This search asks which of 8 crystals of space group Cmmm that contain silicon reaches a maximum zone-centre phonon frequency without LO shift of 333.95 cm⁻¹, within 20.00 cm⁻¹. The maximum zone-centre phonon frequency without LO shift is computed for a single candidate at each step, with WC in SIESTA.

From earlier calculations we already know the volume per atom of each candidate:

| candidate | volume per atom (Å³) |
|---|---|
| TiSiO4 | 9.2 |
| SiGeO4 | 8.8 |
| ZrSiO4 | 10.3 |
| HfSi | 17.2 |
| ZrSi | 17.7 |
| TiSi | 14.3 |
| SnSiO4 | 10.2 |
| NbSi | 15.6 |

For crystals of space group Cmmm that contain silicon, earlier results suggest a simple guide: a larger volume per atom usually comes with a lower maximum zone-centre phonon frequency without LO shift.

1. Our first calculation is for TiSi, and it gives a maximum zone-centre phonon frequency without LO shift of 363.90 cm⁻¹.
2. With the result above the target, the next choice is NbSi, which has a larger volume per atom of 15.6 Å³. Its result is 406.86 cm⁻¹.
3. The result for NbSi moved away from the target, against the rule of thumb, so the volume per atom is not all that counts. The search goes on. We need to come down, so we try a larger volume per atom: HfSi at 17.2 Å³, which gives 317.91 cm⁻¹.

That meets the target of 333.95 cm⁻¹, and this crystal is the one we were after.